# Selecting crystals that contain hafnium by formation energy

Which of 10 crystals that contain hafnium has a formation energy of -1.7431 eV/atom, within 0.0800 eV/atom? The formation energy is calculated with PBEsol in VASP 6.6.1, one candidate at a time.

Each candidate with its known mean atomic mass:

| candidate | structure | mean atomic mass (u) |
|---|---|---|
| HfCu2WO6 | R-3 | 58.5 |
| HfCd | P4/nmm | 145.4 |
| Hf2Ta | P3m1 | 179.3 |
| Cs2ZrHfBr6 | P-3m1 | 101.5 |
| HfTi3V2N6 | Pmm2 | 42.3 |
| ZrHfCr2W2 | Imm2 | 123.6 |
| ZrHfTiN3 | Imm2 | 59.9 |
| Hf2Al3Au3 | Amm2 | 128.6 |
| Hf3TiNb2N6 | P-3m1 | 71.1 |
| ZrHf5 | P-6m2 | 163.9 |

Among crystals that contain hafnium, a higher mean atomic mass has mostly gone with a higher formation energy in earlier results. The choice of the next candidate relies on this, within crystals that contain hafnium only.

Hf2Al3Au3 comes first and gives -0.4652 eV/atom. This is too high, so a crystal with a lower mean atomic mass is next: ZrHfTiN3, with 59.9 u. It gives -1.9352 eV/atom. A linear estimate through the last two points gives a mean atomic mass of about 68.9 u, so Hf3TiNb2N6, at 71.1 u, is next. It yields -1.7282 eV/atom. The search stops here, since this crystal meets the target. Total: three runs.